Finding the biaxial strain in the (001) plane that gives Ti5CN4 (I4/m) a chosen density

We want to find the biaxial strain in the (001) plane at which Ti5CN4 (I4/m) has a density of 5.353 g/cm³, with a tolerance of 0.009 g/cm³. To do this, we run r2SCAN calculations in VASP 6.6.1 at several settings. Only a fixed set of settings is available for the runs, namely -0.8, 0, +0.8 and +1.6 %.

The first run, at 0 %, gives 5.290 g/cm³. The result so far is too low. Since stretching a crystal usually lowers its density, the next setting should lie on the side that corrects this, so we ran -0.8 %, which gave 5.352 g/cm³. This result meets the target within the tolerance, so we stopped the search at this point.